Among 10 crystals of space group P4/nmm, we look for one with a formation energy of -1.3845 eV/atom, to within 0.0200 eV/atom. Each candidate is calculated in turn with PBEsol, using GPAW 26.7.0.

The table below lists the known mean atomic mass of each candidate.

| candidate | mean atomic mass (u) |
|---|---|
| NbSiP | 50.7 |
| ZrPdPb2 | 153.0 |
| NaScInHg | 95.8 |
| RbMgSb | 77.2 |
| CsMgSb | 93.0 |
| Na2InH4ClO4 | 22.0 |
| BaMg2Pb2 | 120.1 |
| NaMgSb | 56.4 |
| NaGa2CdPd | 76.3 |
| KMgSb | 61.7 |

For crystals of space group P4/nmm, earlier results suggest that where the mean atomic mass is higher, the formation energy is mostly higher as well. That points us toward the next candidate.

First we calculate NaMgSb and obtain -0.5151 eV/atom. The result exceeds the target. Next comes Na2InH4ClO4, with a lower mean atomic mass of 22.0 u, and it gives -1.3835 eV/atom. So this is the crystal in question, and no further candidates need to be checked.